Among 8 crystals of space group P2/m, one is sought whose band gap lies within 0.1 eV of 3.2 eV. The band gap is obtained candidate by candidate from B3LYP calculations in VASP 6.6.1. Before these calculations, the structures were relaxed with PBEsol.

The mean atomic mass of each candidate is already known and is listed below.

```
candidate	mean atomic mass (u)
Sc2AlInN4	36
MgGaSe2I	76
LuSc2InN4	54
Cu7AuO4	59
Sc2GaInN4	41
YSc2InN4	44
MgInSe2I	85
MgAlSe2I	67
```

Earlier results for crystals of space group P2/m show that those with a higher mean atomic mass mostly have a smaller band gap. This guides the choice of candidate.

The first calculation, for LuSc2InN4, yields 2.3 eV. The value lies below the target, so Sc2GaInN4, whose mean atomic mass of 41 u is lower, is calculated next, giving 3.2 eV. With the target of 3.2 eV met within the tolerance, the search ends here, after two runs, with this crystal.